**The biaxial strain in the (110) plane at which SnO2 (rutile) reaches a chosen volume per atom**

At which biaxial strain in the (110) plane does SnO2 (rutile) have a volume per atom of 11.77 Å³, within 0.04 Å³? To find out, we run rigid-ion Morse calculations in LAMMPS 22 Jul 2025 at several settings. Calculations are available only at -2, -1, 0, +1 and +2 %, so the answer has to be chosen from among these settings.

Starting at 0 %, the result is 11.97 Å³.

As the value we have is too high, we use the fact that stretching a crystal usually gives it more volume to decide where to go next. This points to -1 %, for which the calculation gives 11.78 Å³. With this result inside the tolerance, the search is finished.